### Selecting from indium-doped crystals that contain selenium a crystal of given change in volume per atom

Among 12 indium-doped crystals that contain selenium, we seek one whose change in volume per atom is -0.45 % within 0.10 %, calculating candidates one by one with PBEsol in VASP 6.6.1.

From earlier work, the distance to the site's neighbours is available for each of the candidates, and is collected in the following table.

```
candidate     crystal structure                                                              defect  mean distance to neighbours (Å)
ZrHfTi2Se8                 Pmm2                                          In-doped, cell of 24 atoms                             2.74
Cd5SeS4                      Cm                                          In-doped, cell of 30 atoms                             2.57
GaCuSe2                   I-42d                                          In-doped, cell of 32 atoms                             2.59
Cd6Te2SeS3                 P3m1                                          In-doped, cell of 36 atoms                             2.66
Sn2TeSe                    R-3m                                          In-doped, cell of 28 atoms                             3.05
MgCd3Se2S2                 Cmm2                                          In-doped, cell of 32 atoms                             2.59
SnPbSeS                     R3m                                          In-doped, cell of 28 atoms                             2.87
Cd5Se4S                     R3m                                          In-doped, cell of 30 atoms                             2.66
Mg2CdSnSe4               P4/mmm                                          In-doped, cell of 32 atoms                             2.83
Zn6SeS5                    P3m1                                          In-doped, cell of 36 atoms                             2.63
Cd3Hg3Te4Se2               P3m1                                          In-doped, cell of 36 atoms                             2.78
ZnHgSe2                     R3m  In-doped, −1% biaxial strain in the (0001) plane, cell of 28 atoms                             2.61
```

In earlier results for indium-doped crystals that contain selenium, the distances to the site's neighbours and changes in volume per atom have mostly moved in opposite directions, a larger distance to the site's neighbours usually meaning a smaller change in volume per atom. The selection follows this pattern. For In-doped Cd5SeS4, the first crystal calculated, the change in volume per atom is 1.20 %. The next candidate, In-doped Mg2CdSnSe4, has a larger distance to the site's neighbours, namely 2.83 Å, since the last result was too high. Its value is 0.54 %. As the result exceeds the target, the next candidate should have a larger distance to the site's neighbours. In-doped Sn2TeSe, with 3.05 Å, yields -0.44 %. This crystal therefore meets the requirement, and the search is complete.